Question: which of the 9 crystals that contain tungsten has a minimum direct gap of 1.169 eV, within 0.030 eV? I calculate the minimum direct gap with optB88-vdW in SIESTA 5.4.2, one candidate at a time.

Table of mean nearest-neighbour distance for the candidates, taken from earlier calculations:

```
candidate        mean nearest-neighbour distance (Å)
WO2 (P6_3/mmc)                                  2.06
WMoS4 (Cc)                                      2.43
WMoTe2S2 (P3m1)                                 2.56
WMoS4 (P-6m2)                                   2.43
WMoTe4 (Cc)                                     2.77
WMoSe4 (Cc)                                     2.57
WMo3S8 (P-6m2)                                  2.43
WS2 (R3m)                                       2.44
SrWO4 (I4_1/a)                                  1.94
```

For crystals that contain tungsten, earlier results suggest that the minimum direct gap is mostly smaller where the mean nearest-neighbour distance is larger. I pick candidates on that basis.

Run 1 is SrWO4, giving 4.206 eV.

Since the value is too high, I pick WMoTe4, whose mean nearest-neighbour distance is larger at 2.77 Å. Result: 0.901 eV.

The result is too low. Next is WMoSe4, with a mean nearest-neighbour distance of 2.57 Å, which is smaller. It gives 1.119 eV.

Drawing a straight line through the last two points, I expect the target near a mean nearest-neighbour distance of 2.52 Å. I take WMoTe2S2 (2.56 Å) and get 1.169 eV.

That is the one. I stop here.